### Target electron affinity: a search through films with (010) faces

Aim of this series: pick out, from 11 films with (010) faces, a crystal with an electron affinity of 2.84 eV within 0.05 eV, calculating one candidate at a time with PBE0@PBE in GPAW. Geometry: relaxed with PBEsol prior to the calculations recorded here. Known from previous calculations, the band gap of the candidates was as follows.

| candidate | crystal structure | film | band gap (eV) |
|---|---|---|---|
| YNbO4(010) | P2/c | 10.8 Å | 5.93 |
| BiSbTe2S(010) | Pm | 14.7 Å | 1.51 |
| YIn2N3(010) | Immm | 9.6 Å | 1.96 |
| Si5Ge(010) | Imm2 | 11.6 Å, H-capped | 2.19 |
| AlIn2SbP2(010) | Imm2 | 10.6 Å | 1.63 |
| InI(010) | Cmcm | 18.7 Å | 2.24 |
| Al2In2As3P(010) | Cm | 10.3 Å | 2.13 |
| GaAlN2(010) | Pmc2_1 | 16.3 Å | 4.39 |
| BaCl2(010) | Pnma | 7.0 Å | 7.29 |
| ZrS2(010) | P2_1/c | 6.3 Å | 2.49 |
| Ga3InP4(010) | Cm | 5.9 Å | 1.73 |

Among films with (010) faces, a larger band gap had mostly gone with a smaller electron affinity in earlier results. The search was steered by this.

A first calculation on Si5Ge(010) gave an electron affinity of 3.06 eV. The last result was above the target. Next was ZrS2(010), chosen for its larger band gap of 2.49 eV, and it gave 2.71 eV. The last result was below the target. Next was InI(010), chosen for its smaller band gap of 2.24 eV, and it gave 2.83 eV. That matched the target of 2.84 eV within the tolerance, and the search among crystals stopped here.